### Selecting among crystals that contain selenium by extinction coefficient at 589 nm

Which of 9 crystals that contain selenium has an extinction coefficient at 589 nm of 1.01, within 0.10? To answer this, the candidates are calculated one at a time with PBEsol in VASP 6.6.1. For each candidate, the band gap is already known from earlier calculations. The following table gives these values.

| candidate | structure | band gap (eV) |
|---|---|---|
| CuBSeS | I2_12_12_1 | 1.5 |
| Ag4TeSe5 | I4/m | 0.0 |
| Sn3Te2Se | I4/mmm | 0.0 |
| Ag4TeSeS4 | Cm | 0.0 |
| CdWSe4 | Pnc2 | 0.0 |
| AlAgSe2 | I-42d | 1.1 |
| Zr2Zn2Cu3AgSe8 | C2 | 0.7 |
| MgAg2SnSe4 | I-4 | 0.2 |
| ZrZnCuAgSe4 | I-4 | 0.8 |

Earlier work on crystals that contain selenium gives a rule. A larger band gap mostly means a lower extinction coefficient at 589 nm. The search follows this rule. The search begins with Zr2Zn2Cu3AgSe8, which gives 1.41. This lies above the target. A crystal with a larger band gap is tried next: ZrZnCuAgSe4, at 0.8 eV. The result is 1.30. On a straight line through the last two points, the target lies at a band gap of about 1.1 eV. AlAgSe2, with 1.1 eV, is nearest among those left. Its result is 0.22. No crystal met the target. The search rule and the computed values together suggest a band gap of 0.8 eV to 1.1 eV. Every untried candidate lies outside this range. In total, three runs were made. The closest result was 1.30, obtained for ZrZnCuAgSe4.